# Search among crystals that contain aluminium for a chosen elastic constant C11

The target is an elastic constant C11 of 92.25 GPa, with a tolerance of 10.00 GPa. The candidates are 12 crystals that contain aluminium. The elastic constant C11 comes from PBE+D3(BJ) calculations in CP2K 2026.2, one crystal at a time.

The table lists the formation energy of each candidate, taken from earlier calculations.

\begin{tabular}{lr}
\hline
candidate & formation energy (eV/atom) \\
\hline
MgAl2As2 (R-3m) & -0.31 \\
Al3As2P (I-4m2) & -0.49 \\
GaAlN2 (P-4m2) & -1.01 \\
AlInBi2 (P3m1) & 0.13 \\
Al2GaInO6 (R3) & -2.36 \\
AlSb (zinc blende) & -0.11 \\
AlInSbAs (P3m1) & -0.16 \\
AlN (zinc blende) & -1.53 \\
AlAs (zinc blende) & -0.44 \\
LiAlSe2 (R3m) & -0.96 \\
Al4Sb3As (P-43m) & -0.14 \\
AlIn2As3 (P3m1) & -0.24 \\
\hline
\end{tabular}

Earlier data on crystals that contain aluminium link the formation energy to the elastic constant C11. A higher formation energy there mostly means a lower elastic constant C11. This directs the search.

The search starts with Al2GaInO6. The result is 383.01 GPa.

The result is above the target. The next candidate should have a higher formation energy. AlAs, at -0.44 eV/atom, gives 109.55 GPa.

The last two points, joined by a straight line, reach the target near a formation energy of -0.32 eV/atom. MgAl2As2 is the nearest candidate left (-0.31 eV/atom). It gives 125.22 GPa.

The result for MgAl2As2 moved away from the target, against the rule of thumb. The formation energy is not all that counts. Since the result is too high, we look for a higher formation energy. AlSb has -0.11 eV/atom. Its result is 81.11 GPa.

A linear estimate from the last two results gives a formation energy of about -0.16 eV/atom. The closest remaining candidate is AlInSbAs, at -0.16 eV/atom. The result is 92.51 GPa.

This crystal is the one sought. The search ends.